Looking through sheets that contain hafnium for a set electron affinity

The task is to find, among 11 sheets that contain hafnium, one with an electron affinity of 5.08 eV, give or take 0.01 eV. Each candidate is calculated in turn with r2SCAN+D3(BJ) in GPAW 26.7.0.

The mean nearest-neighbour distance of every candidate is known from previous calculations. Here they are.

\begin{tabular}{lrr}
\hline
candidate & form & mean nearest-neighbour distance (Å) \\
\hline
Hf3Te2Se2S2 & 2 layers & 2.63 \\
HfSe2 & single layer & 2.67 \\
ZrHfS4 & single layer & 2.55 \\
Hf2SeS3 & single layer & 2.56 \\
HfSnS4 & 2 layers & 2.55 \\
Hf3SeS5 & 3 layers & 2.55 \\
HfSeS & 3 layers & 2.58 \\
HfTeSe & turned 180°, Se over Te & 2.74 \\
Hf2Se3S & 2 layers & 2.60 \\
HfS2 & 2 layers & 2.54 \\
Zr2Hf3S10 & single layer & 2.55 \\
\hline
\end{tabular}

For sheets that contain hafnium, the mean nearest-neighbour distance and the electron affinity tend to move in opposite directions. Earlier results show that a larger mean nearest-neighbour distance mostly means a smaller electron affinity. The search follows that hint.

First up is HfTeSe, with a result of 4.82 eV. That is too low, so the next candidate should have a smaller mean nearest-neighbour distance. The choice is HfSe2, whose mean nearest-neighbour distance is 2.67 Å. It gives 4.92 eV. Following a straight line through the last two points leads to a mean nearest-neighbour distance of about 2.56 Å. Among the remaining crystals, Hf2SeS3 is closest, at 2.56 Å. It yields 5.08 eV. This crystal matches 5.08 eV closely enough. The search is over.